Which of 11 crystals that contain lead has a band gap of 3.39 eV, within 0.10 eV? The band gap is calculated with HSEsol in VASP, one candidate at a time. The crystal structures were relaxed beforehand with r2SCAN. Known beforehand for all candidates is the mean atomic mass, given here:

| candidate | structure | mean atomic mass (u) |
|---|---|---|
| ScNbPb2O6 | P4/mmm | 65 |
| Ba2TiPbO6 | Amm2 | 63 |
| CoCu2PbSe4 | I-42m | 89 |
| Cs3SnPb2I9 | P-3m1 | 138 |
| ZrRuPb2O6 | Fm-3m | 70 |
| PbTiO3 | I4/m | 61 |
| LaNbPb2O6 | Pmm2 | 74 |
| TiFePbBiO6 | Imm2 | 62 |
| NaPbI3 | cubic perovskite | 122 |
| ScNbPb2O6 | Amm2 | 65 |
| BaTiPb2O6 | P4mm | 70 |

The search is guided by earlier results for crystals that contain lead, in which a higher mean atomic mass mostly came with a smaller band gap.

1. The first candidate is ZrRuPb2O6. Its band gap comes out as 0.00 eV.
2. This is too low, so the next candidate has a lower mean atomic mass: PbTiO3, with 61 u. It gives 3.45 eV.

This crystal is the one sought, and the search stops after two runs.